Out of 11 crystals of space group P-6m2, I want one whose maximum zone-centre phonon frequency without LO shift comes to 343.87 cm⁻¹ within 20.00 cm⁻¹. The calculations use MACE-MPA-0 in MACE, and I do them for one candidate at a time. The mean atomic mass of each candidate is known in advance, as listed here.

| candidate | mean atomic mass (u) |
|---|---|
| AlCo2Ni | 50.89 |
| Mn3Fe3Sn2 | 71.22 |
| W3Mo5N8 | 71.46 |
| GaInCu2Pd2 | 87.41 |
| Y2Te2S | 93.01 |
| Na2NbAgO4 | 38.84 |
| PdPtRu2Si2 | 93.30 |
| Ru4GeSn | 99.27 |
| BaNa2SnO4 | 45.75 |
| ScAlIn2O6 | 39.76 |
| Fe3Ni3Sn2 | 72.63 |

Earlier results for crystals of space group P-6m2 show that those with a higher mean atomic mass mostly have a lower maximum zone-centre phonon frequency without LO shift. This relation guides the choice among the candidates.

For Ru4GeSn, the first candidate, I get 259.36 cm⁻¹. Below the target, so next comes Y2Te2S, whose mean atomic mass is lower at 93.01 u. It gives 309.17 cm⁻¹. Linear estimate from the last two results: a mean atomic mass of about 88.65 u. Nearest remaining candidate: GaInCu2Pd2, with 87.41 u. Result: 235.41 cm⁻¹. The result for GaInCu2Pd2 moved away from the target, against the rule of thumb, so mean atomic mass is not the only factor. I continue the search. Since the result is below the target, I picked a crystal with a lower mean atomic mass: Fe3Ni3Sn2, at 72.63 u. It gives 218.94 cm⁻¹. The rule of thumb fails for Fe3Ni3Sn2, whose result is further from the target. I note that mean atomic mass is not decisive and go on. Since the result is below the target, I picked a crystal with a lower mean atomic mass: AlCo2Ni, at 50.89 u. It gives 333.92 cm⁻¹. That matches the target of 343.87 cm⁻¹, and the search ends after five runs.